Question: at which biaxial strain in the (0001) plane does the volume per atom of Al2Ga3InN6 (P3m1) reach 11.509 Å³, within 0.020 Å³? Calculations with PET-OMAD-S+D3(BJ) in UPET answer it. The calculations can be done at -2.25, -1.5, -0.75 and 0 % and at no other setting.

A first calculation at -0.75 % yields 11.390 Å³. Because stretching a crystal usually gives it more volume and the current value is too low, the next setting to try is 0 %. This yields 11.515 Å³.

The target was 11.509 Å³. This result is within the tolerance, so the search ends. By interpolation, the value would be exactly 11.509 Å³ at about -0.036 %.